## Worked example: a target volume per atom among crystals of space group P-6m2

Problem: 12 crystals of space group P-6m2 are candidates for a volume per atom of 20.14 Å³, within 0.50 Å³. We calculate them one by one with r2SCAN+D3(BJ) in GPAW 26.7.0. Each candidate's mean atomic mass is available from the start:

| candidate | mean atomic mass (u) |
|---|---|
| TaAsI | 128 |
| TiWSe2S2 | 76 |
| B4SbN3 | 26 |
| HfMoS4 | 67 |
| ScTaP2Cl2 | 60 |
| TaSbI | 143 |
| TiMoS4 | 45 |
| TaPI | 113 |
| InSe | 97 |
| BaCaO2 | 52 |
| ReMoSe2S2 | 84 |
| ZnGeN2 | 42 |

For crystals of space group P-6m2, earlier results show that those with a higher mean atomic mass mostly have a larger volume per atom, so the choice follows mean atomic mass.

1. First, TiMoS4. Its volume per atom comes out as 18.42 Å³.
2. Too low, so the next pick has a higher mean atomic mass: ScTaP2Cl2, 60 u, giving 19.24 Å³.
3. Linear estimate from the last two results: a mean atomic mass of about 76 u. The closest remaining candidate is TiWSe2S2, at 76 u. It gives 19.73 Å³.

This is the crystal sought, found after three runs.